## Finding a crystal with a wanted longitudinal speed of sound among crystals that contain silver

The question is which of 11 crystals that contain silver reaches a longitudinal speed of sound of 4.4 km/s, with a tolerance of 0.1 km/s. EAM calculations in LAMMPS test one candidate at a time. The mean atomic mass of each candidate is already known:

```
candidate	structure	mean atomic mass (u)
Cu4Ag3Pt	Pmm2	97
AgAu2Pt	P-6m2	174
Co2CuAg	R3m	72
CoNi3Ag4	R3m	83
CoCu2Ag	Cmmm	73
Co2Ag	I4/mmm	75
ZrAg	R-3m	100
CoAg3	Pmmm	96
Ni2AgAu	Pmm2	106
Cu5Ag3	I4/mmm	80
AgPt	R-3m	151
```

Earlier results for crystals that contain silver link mean atomic mass and longitudinal speed of sound: where the mean atomic mass is higher, the longitudinal speed of sound is mostly lower. This rule guides the search. Calculated first, ZrAg gives a longitudinal speed of sound of 4.2 km/s. The result is too low. Next is CoNi3Ag4, whose mean atomic mass is lower at 83 u, and it gives 4.4 km/s. It is therefore the crystal that was sought, and no further candidates need checking.